Among 11 crystals of space group Cm, a crystal with a density of 10.944 g/cm³, within 0.300 g/cm³, was sought. Candidates were calculated one after another using MACE-MPA-0 in MACE.

For each candidate, the mean atomic mass was known beforehand:

| candidate | mean atomic mass (u) |
|---|---|
| YAs3O8 | 36.81 |
| TaW3Si4Ge4 | 94.61 |
| AlWMo2N4 | 57.34 |
| Si6GeSn2C3 | 42.88 |
| AlGa2InSb3As | 90.18 |
| Ti2NiMo3 | 73.71 |
| GaBiO3 | 65.34 |
| ZrSi2SnSO7 | 34.18 |
| GdGa2InO6 | 50.75 |
| Zn4Cd2Te3S3 | 80.44 |
| PdPtSiGe | 100.55 |

Among crystals of space group Cm, a higher mean atomic mass had mostly gone with a higher density in earlier results, and the choice was guided by this. The search began with GaBiO3, whose density came out as 7.889 g/cm³. The result was below the target, so the next candidate had a higher mean atomic mass. This was TaW3Si4Ge4 (94.61 u), which gave 10.752 g/cm³. Its result lay close enough to the target of 10.944 g/cm³, so this was the crystal that was looked for.